This search covers 9 crystals that contain chlorine. The goal is an effective hole mass of 1.5 mₑ, within 0.1 mₑ. Each candidate is calculated in turn with PBE in Quantum ESPRESSO 7.5.

Each candidate has a known band gap from previous calculations. The table shows these values.

| candidate | band gap (eV) |
|---|---|
| Rb2BrCl (P4mm) | 4.04 |
| TlCl (zinc blende) | 3.25 |
| Cs2Sn2Br3Cl3 (Amm2) | 1.10 |
| KNaCl2 (P-3m1) | 4.91 |
| Li4BrCl3 (Pm-3m) | 5.84 |
| K2ZrWCl6 (P-3m1) | 0.41 |
| Ca2PbCl6 (P-3m1) | 3.98 |
| Rb2ZrWCl6 (P-3m1) | 0.40 |
| Na2ZrWCl6 (P-3m1) | 0.37 |

For crystals that contain chlorine, earlier data link band gap and effective hole mass. A larger band gap mostly comes with a larger effective hole mass. The search follows this link.

1. For Ca2PbCl6, the first candidate, the effective hole mass is 1.3 mₑ.
2. The result is below the target. The next candidate should have a larger band gap. That is KNaCl2, at 4.91 eV, which gives 1.5 mₑ.

The result is within the tolerance of the target. This crystal is the answer, found after two runs.